## Target ionisation energy across films that contain indium

Among 17 films that contain indium, one with an ionisation energy of 6.266 eV, within 0.070 eV, is sought. Each candidate gets a separate PBE calculation in VASP.

Earlier calculations give the band gap of each candidate:

| candidate | crystal structure | film | band gap (eV) |
|---|---|---|---|
| In5Sb2As3(110) | – | 11 Å, Sb at the surface | 0.349 |
| GaIn2As2P(11-20) | P3m1 | 6.3 Å | 0.588 |
| InAu2BiSb2(11-20) | R3m | 4.6 Å | 0.499 |
| In3As2P(11-20) | P3m1 | 8.6 Å | 0.917 |
| InAuAsCl(100) | Pmn2_1 | 6.1 Å | 0.668 |
| Sc3InN4(010) | C2/m | 8.1 Å | 0.413 |
| InCuTe2(110) | I-42d | 6.7 Å | 0.540 |
| GaInS3(10-10) | R32 | 7.4 Å | 1.331 |
| In2SbAs(100) | Pmn2_1 | 6.8 Å | 0.448 |
| Al2InP2N(11-20) | P3m1 | 5.6 Å | 0.660 |
| ZnAlInS4(11-20) | R3m | 9.9 Å | 1.311 |
| Cs2ScInF6(110) | Fm-3m | 13.4 Å | 3.682 |
| Al3InSb2P2(010) | Cm | 8.4 Å | 1.118 |
| AlInSbP(11-20) | R3m | 8.5 Å | 0.915 |
| Ga2In3As2P3(010) | Cm | 6.2 Å | 0.560 |
| Al2InN3(11-20) | P3m1 | 8.1 Å | 1.025 |
| AlInAsP(11-20) | R3m | 12.4 Å | 1.081 |

For films that contain indium, earlier results show band gap and ionisation energy mostly rising together. A larger band gap therefore points to a higher ionisation energy.

Candidate one is Al2InP2N(11-20), at 5.111 eV. This is too low, so the next candidate has a larger band gap: ZnAlInS4(11-20), at 1.311 eV. It gives 5.759 eV. Too low, so the search moves to a larger band gap and takes GaInS3(10-10) (1.331 eV), which yields 6.273 eV. With this result, the crystal sought is found after three runs.